### Target mean nearest-neighbour distance for WMo3Se8 (Pmm2): a search over biaxial strain in the (010) plane

The aim is to find the biaxial strain in the (010) plane at which WMo3Se8 (Pmm2) has a mean nearest-neighbour distance of 2.520 Å, to within 0.001 Å. I use PBE+D3(BJ) in VASP. Runs are available at -1.5, -0.75, 0, +0.75 and +1.5 % and at no other settings.

My first run is at 0 %. It gives 2.529 Å. So far the result is too high. Because stretching a crystal usually moves its atoms apart, the next run used -0.75 %. It gives 2.525 Å. Drawing a straight line through the last two results puts the target near -1.69 %. At -1.5 %, the nearest setting, I obtain 2.520 Å. This run, at -1.5 % with 2.520 Å, meets the target. I stop here after three runs.